We have 11 films with (100) faces. We want one with an electron affinity of 1.98 eV, give or take 0.20 eV. Each candidate is calculated in turn with PBE+D3(BJ) in SIESTA 5.4.2. The geometries come from an earlier relaxation with PBEsol. The band gap of every candidate is known from earlier calculations. Here they are.

| candidate | crystal structure | film | band gap (eV) |
|---|---|---|---|
| GeO2(100) | rutile | 13.3 Å | 1.8 |
| Ba2CaB2O6(100) | C2/m | 4.2 Å | 2.5 |
| Cs3I2Br(100) | Cmmm | 9.4 Å | 3.6 |
| GeSnO4(100) | Cmmm | 6.5 Å | 1.1 |
| MgZn3S4(100) | Pmn2_1 | 9.6 Å | 3.1 |
| Al5As2P3(100) | Imm2 | 5.9 Å | 0.3 |
| AlIn2P3(100) | Imm2 | 8.1 Å | 1.4 |
| SiGeN2O(100) | P2_1 | 14.4 Å | 3.0 |
| AlIn2Sb3(100) | I-4m2 | 9.1 Å | 0.8 |
| BaLa2Cl8(100) | C2/m | 4.2 Å | 3.8 |
| Al2GaAs3(100) | I-4m2 | 4.0 Å | 1.8 |

Earlier results on films with (100) faces help here. Where the band gap is larger, the electron affinity is mostly smaller. The next candidate is chosen on this basis.

We start with Cs3I2Br(100). The result is 0.93 eV. We are below the target. We pick a crystal with a smaller band gap. That is SiGeN2O(100), with 3.0 eV, and it gives 3.75 eV. The linear estimate from the last two results is a band gap of about 3.4 eV. Among the remaining candidates, MgZn3S4(100) is nearest, with 3.1 eV. The result is 2.87 eV. The search ends here without a match. From the results so far and the rule that guided the search, the wanted crystal should have a band gap between 3.1 eV and 3.6 eV. None of the untried candidates has a band gap in that range. The closest result was that of MgZn3S4(100), at 2.87 eV.